At which biaxial strain in the (001) plane does the density of TiTaCo2Rh2Ru2 (Pmmm) reach 11.674 g/cm³, within 0.030 g/cm³? Calculations with PET-OMAD-S in UPET answer this. Runs can be made at -2.4, -1.2, 0, +1.2 and +2.4 % only.

At 0 %, the first result is 11.943 g/cm³.

So far the value was too high. The search moved to +2.4 % because stretching a crystal usually lowers its density. This run gave 11.654 g/cm³.

This is close enough to the target. The search took two runs in all.

Exactly 11.674 g/cm³ would lie at about +2.23 %, interpolated between the runs.